### Screening of films that contain aluminium by electron affinity

Which of 12 films that contain aluminium has an electron affinity of 4.6 eV, within 0.1 eV? The electron affinity is calculated with LDA in CP2K 2026.2 for one candidate at a time.

Earlier calculations provide the band gap for all candidates. These values are collected below.

| candidate | crystal structure | film | band gap (eV) |
|---|---|---|---|
| AlGaB2N4(11-20) | P3m1 | 4.3 Å | 1.51 |
| YSc2AlN4(11-20) | R3m | 6.3 Å | 1.13 |
| Al2InSbAs2(100) | Imm2 | 4.2 Å | 1.47 |
| Al2O3(100) | C2/m | 11.5 Å | 4.60 |
| AlB2N3(010) | Cm | 6.6 Å | 2.32 |
| AlIn2P3(010) | Cc | 3.5 Å | 2.15 |
| Al2PN(11-20) | P3m1 | 8.6 Å | 1.13 |
| Zn7Al7Sb2P5S7(11-20) | – | 13 Å, Sb at the surface | 1.53 |
| GaAlP2(100) | P-4m2 | 9.6 Å | 0.83 |
| AlInCu2O4(010) | C2/m | 4.5 Å | 0.43 |
| AlInAs2(11-20) | P3m1 | 4.1 Å | 1.85 |
| GaAlN2(11-20) | – | 8 Å, Ga at the surface | 2.08 |

Among films that contain aluminium, a larger band gap mostly goes with a smaller value of electron affinity, according to earlier results. The search makes use of this.

For AlIn2P3(010), the first candidate, the calculation gives 3.6 eV. This result is too low, so the next candidate has a smaller band gap: AlInCu2O4(010), with 0.43 eV. It gives 4.6 eV. This is the crystal that was looked for, and the search ends.